Finding a crystal with a target substitution energy among phosphorus-doped crystals

We have 11 phosphorus-doped crystals and want one with a substitution energy of 3.295 eV, give or take 0.200 eV. Each candidate gets its own PBE calculation in VASP 6.6.1. Earlier calculations already give the change in volume per atom of each candidate, listed below.

| candidate | crystal structure | defect | change in volume (%) |
|---|---|---|---|
| TiN | rock salt | P-doped, cell of 32 atoms | 3.93 |
| AlAs | zinc blende | P-doped, cell of 32 atoms | -0.77 |
| ZnCdO2 | R3m | P-doped, cell of 28 atoms | 3.27 |
| Ta2Si | antifluorite | P-doped, cell of 24 atoms | -0.63 |
| TiIrO4 | Pmmm | P-doped, cell of 24 atoms | 5.75 |
| Al2CS | R3m | P-doped, −2% biaxial strain in the (0001) plane, cell of 28 atoms | 0.87 |
| Zn2CdS3 | R3 | P-doped, cell of 24 atoms | 0.17 |
| Al2GaN3 | P3m1 | P-doped, cell of 48 atoms | 2.87 |
| CdHgTeS | P2 | P-doped, cell of 24 atoms | -3.11 |
| Si7Sn | P-4m2 | P-doped, cell of 32 atoms | -0.79 |
| In4AsN3 | P-43m | P-doped, cell of 32 atoms | 3.01 |

Among phosphorus-doped crystals, a larger change in volume per atom mostly goes with a higher substitution energy, according to earlier results. The search uses this to pick its next candidate.

We begin with P-doped Al2CS, which gives -0.149 eV. That is too low, so we pick a crystal with a larger change in volume per atom: P-doped TiIrO4, with 5.75 %. It gives 5.644 eV. A straight line through the last two results puts the target at a change in volume per atom of about 3.77 %. Of the remaining candidates, P-doped TiN comes nearest with 3.93 %, and it gives 3.858 eV. Drawing a straight line through the latest two points, we expect the target at a change in volume per atom of about 3.36 %. P-doped ZnCdO2, with 3.27 %, is the nearest choice and returns 4.174 eV. The value for P-doped ZnCdO2 moves the wrong way. Other factors besides the change in volume per atom are at work, so we keep searching. To bring the value down, we try P-doped Al2GaN3, with a change in volume per atom of 2.87 %, which is smaller. It returns 3.158 eV. This crystal fits the target, and the search finishes after five runs.